Which of 13 crystals of three elements has a formation energy of -0.94 eV/atom, within 0.08 eV/atom? The formation energy is calculated with PBEsol in Quantum ESPRESSO, one candidate at a time. Earlier calculations give the mean nearest-neighbour distance of each candidate. The table lists these values.

```
candidate	structure	mean nearest-neighbour distance (Å)
Ca2HfO4	I4/mmm	2.07
Ta3CN2	Amm2	2.08
Nb4P3C	Pmmm	2.36
ScInN2	R-3m	2.26
GeC2O6	C222	1.42
CrMo5N6	C2/m	2.10
Cu3AuSn4	P2/m	2.61
Pt7Si2Ge2	P3m1	2.45
Zr2VN	P6_3/mmc	2.42
Si3Sn2Pb3	R3m	2.71
AlGa5P6	P3m1	2.35
HgCdSe2	P3m1	2.65
MgZnO2	Amm2	2.11
```

The choice follows a trend seen in earlier results for crystals of three elements. Those with a larger mean nearest-neighbour distance mostly have a higher formation energy. The first candidate is Nb4P3C. Its formation energy comes out at -0.60 eV/atom. The value exceeds the target. A smaller mean nearest-neighbour distance is called for. ScInN2 has 2.26 Å and gives -0.95 eV/atom. This crystal meets the target of -0.94 eV/atom. No more candidates need testing.